Task: find the biaxial strain in the (0001) plane at which the strain normal to the plane of MgZnSn2O6 (R3) reaches -0.67 %, within 0.20 %. Each trial is a PET-OMat-S calculation in UPET 0.3.1. For this exercise, the available settings are limited to -2, -1, +1 and +2 %.

The first run, at +2 %, gives -1.51 %.

So far the result is too low, and it is known that a crystal that is stretched in a plane usually gets thinner across it. The search therefore continues with +1 % and obtains -0.76 %.

Since this is within the tolerance, no further runs are needed. In total the search took two runs.